Target volume per atom within crystals that contain barium

This search covers 10 crystals that contain barium. It seeks a volume per atom of 30.4 Å³ (tolerance 0.9 Å³) and calculates it with LDA in GPAW for one candidate at a time.

The table gives the known mean atomic mass for every candidate.

| candidate | structure | mean atomic mass (u) |
|---|---|---|
| BaSi2 | P4_332 | 64.5 |
| BaSrTe2 | P4/mmm | 120.0 |
| BaLiAs | P6_3/mmc | 73.1 |
| Ba5SrSnPbO2 | P4/mmm | 113.2 |
| BaAgAs | P-6m2 | 106.7 |
| BaTe | rock salt | 132.5 |
| BaSi2 | P6/mmm | 64.5 |
| BaSrPb2O6 | P4/mmm | 73.5 |
| BaHg2P2 | P-3m1 | 120.1 |
| Ba2TiPbO6 | Amm2 | 62.6 |

Earlier results for crystals that contain barium show that those with a higher mean atomic mass mostly have a larger volume per atom. This guides the choice here.

BaSrTe2 is run first and yields 37.9 Å³. Too high. Next comes BaAgAs, with a lower mean atomic mass of 106.7 u, giving 26.1 Å³. A linear estimate gives a mean atomic mass of about 111.5 u. The closest remaining candidate is Ba5SrSnPbO2, at 113.2 u, with 30.0 Å³. This crystal is the one looked for, found after three runs.